Calculations with r2SCAN in VASP are used to answer one question: at which biaxial strain in the (010) plane does Zn2Cd4Te5Se (Pmm2) reach a volume per atom of 32.160 Å³, within 0.050 Å³? The available settings are limited to 0, +0.8, +1.6 and +2.4 %. Other settings cannot be computed.

A first calculation at 0 % gives 31.849 Å³. Here the result is too low. Since stretching a crystal usually gives it more volume, we can tell where to look rather than guess. The next run uses +1.6 %, and it yields 32.450 Å³.

Drawing a straight line through the last two results, we expect the target near +0.83 %. We run at +0.8 %, the closest setting available, and obtain 32.146 Å³. That is close enough to 32.160 Å³, and we can stop here.